## Tuning the pressure of TaSi2 (P6_222) by varying the biaxial strain in the plane normal to [001]

Using PBE in the unnamed code, we searched for the biaxial strain in the plane normal to [001] at which the pressure of TaSi2 (P6_222) came to 5 GPa, within 1 GPa. We were able to run the calculations at -3.38, -1.75, +1.59 and +2.28 % and at no other settings.

The search began at -3.38 %, with a result of 10 GPa. At this point the value was too high. From physics, stretching a crystal lowers the pressure in it. Following this, -1.75 % was run next and gave 5 GPa. As this was close enough to 5 GPa, the search was finished.